Single layers: selection by work function

Calculations with PBEsol in GPAW 26.7.0, made for one candidate at a time, are used to identify which of 11 single layers has a work function of 5.48 eV, within 0.06 eV. Each candidate's mean nearest-neighbour distance, from earlier calculations, appears in the table below.

| candidate | mean nearest-neighbour distance (Å) |
|---|---|
| Zr2HfWSe8 | 2.60 |
| NbW3Se4S4 | 2.44 |
| Y2C2IBr | 2.20 |
| Ta3MoS8 | 2.43 |
| HfNbS4 | 2.48 |
| TaVSn2S8 | 2.44 |
| HfVTe4 | 2.75 |
| V3SnS8 | 2.38 |
| GeSeS | 2.46 |
| Sr2FeI2O2 | 2.55 |
| WAsBr | 2.58 |

Earlier results for single layers show that those with a larger mean nearest-neighbour distance mostly have a smaller work function, and this guides the choice.

The first candidate is Ta3MoS8, with a calculated work function of 5.99 eV.

Since the result exceeds the target, the next candidate is WAsBr, with a larger mean nearest-neighbour distance of 2.58 Å. Its result is 4.44 eV.

From a straight line through the two latest points, a mean nearest-neighbour distance of about 2.48 Å is expected to meet the target. Next comes HfNbS4, whose mean nearest-neighbour distance of 2.48 Å is the closest available, with a result of 5.45 eV.

With this value inside the tolerance, the search is complete after three runs.